# Search over biaxial strain in the (0001) plane for the target volume per atom of Hf3Se5S (R3)

We looked for the biaxial strain in the (0001) plane at which the volume per atom of Hf3Se5S (R3) comes to 25.052 Å³, allowing a tolerance of 0.040 Å³. Each run used optB88-vdW in CP2K 2026.2. Calculations are available only at the following settings: -1, -0.5, 0, +0.5 and +1 %.

At 0 %, the starting point, the result is 25.216 Å³. The value so far is too high. Since stretching a crystal usually gives it more volume, the next setting to try is −1 %, which gives 24.840 Å³.

A straight-line estimate through the last two runs lands at about −0.44 %. Since −0.5 % is the nearest available setting, that was run next, giving 25.029 Å³. That meets the target within the tolerance, which ends the search after three runs.